Among 10 films that contain aluminium, which one has an electron affinity of 3.416 eV, to within 0.090 eV? Candidates are calculated one after the other with WC in SIESTA 5.4.2. The geometries were taken from an earlier relaxation carried out with PBEsol.

The following table gives the band gap of each candidate, taken from previous calculations.

```
candidate,crystal structure,film,band gap (eV)
Al5GaN6(10-10),P31m,14.1 Å,3.040
Y2ScAlO6(11-20),P-6m2,7.0 Å,3.248
AlGa4AsP4(11-20),R3m,7.8 Å,1.127
AlGaPN(11-20),P3m1,3.5 Å,2.462
AlGaSbAs(11-20),P3m1,8.4 Å,1.212
Al2SbP(11-20),P3m1,4.1 Å,1.666
AlB2N3(100),I-4m2,5.4 Å,1.941
Al2O3(100),C2/m,11.5 Å,4.295
Al3Ga2InAs6(010),Cm,6.1 Å,0.276
Al2Ga2GeO8(001),C2/m,15.2 Å,1.362
```

In earlier results for films that contain aluminium, those with a larger band gap have mostly shown a smaller electron affinity. The search makes use of this relation when selecting candidates.

The first candidate is Al2Ga2GeO8(001), whose electron affinity comes out as 5.397 eV.

As the result is too high, a candidate with a larger band gap is taken next. For Y2ScAlO6(11-20) (3.248 eV), the calculation gives 1.753 eV.

A linear estimate from the two most recent results puts the target near a band gap of 2.387 eV. The nearest remaining candidate is AlGaPN(11-20) (2.462 eV), which yields 3.053 eV.

Fitting a straight line to the last two points gives a band gap of roughly 2.243 eV for the target. Among the candidates left, AlB2N3(100), with 1.941 eV, is closest. Its result is 3.787 eV.

After four runs, the workflow stops with no result in the required range. The selection rule, applied to the values computed so far, indicates a band gap between 1.941 eV and 2.462 eV for the wanted crystal. None of the candidates not yet computed lies in this range. The value closest to it is 3.053 eV, obtained for AlGaPN(11-20).